Crystals of space group R3m that contain sulfur: selection by effective electron mass

Target: an effective electron mass of 0.156 mₑ, within 0.020 mₑ, among 13 crystals of space group R3m that contain sulfur. Each candidate is calculated separately with PBEsol in VASP 6.6.1.

Values of the minimum direct gap from earlier calculations are given for each candidate in the table below.

```
candidate   minimum direct gap (eV)
MgZn4Se4S                      1.38
ZnSiCS                         1.94
MgCd3Se3S                      0.83
Mg2Zn2SeS3                     1.75
Pb4Te2SeS                      1.20
CdSnSeS                        1.20
NbCu3Se3S                      1.84
Zn2BeS3                        2.78
ZnPbS2                         1.55
LiGaTeS                        1.47
KGaTeS                         0.67
NaGaTeS                        0.85
ZnAlAsS                        1.16
```

In earlier results for crystals of space group R3m that contain sulfur, minimum direct gap and effective electron mass mostly rise together, with a larger minimum direct gap corresponding to a larger effective electron mass. Candidates are chosen accordingly.

1. NaGaTeS is taken first. Result: 0.120 mₑ.
2. Below target, so the next choice is ZnAlAsS, with a larger minimum direct gap of 1.16 eV. It yields 0.161 mₑ.

This crystal satisfies the tolerance for the target value 0.156 mₑ, which ends the search after two runs.